**Search among crystals that contain boron for a target density**

This search looks among 13 crystals that contain boron for a density of 9.5 g/cm³, within 0.3 g/cm³, calculating one candidate at a time with r2SCAN in the unnamed code. Each candidate's mean atomic mass is known beforehand and shown in the table below.

```
candidate    structure  mean atomic mass (u)
ZrCo3B2         P6/mmm                    48
In3BAs4          P-43m                    82
B3H5            Cmc2_1                     5
BBi        zinc blende                   110
ZrB          rock salt                    51
AlB2P3            P3m1                    24
Al3BSb4             Cm                    72
TiB          rock salt                    29
CaB6             Pm-3m                    15
Pb2B          P6_3/mmc                   142
BN                 R3m                    12
YB           rock salt                    50
GaB2As3          I-4m2                    53
```

In earlier results for crystals that contain boron, crystals with a higher mean atomic mass mostly show a higher density, and the candidates are chosen accordingly. The search begins with YB, which gives 4.3 g/cm³. Too low. Next comes Pb2B, whose mean atomic mass is higher at 142 u, and it gives 9.4 g/cm³. Here the result falls within the tolerance, identifying this crystal as the one looked for.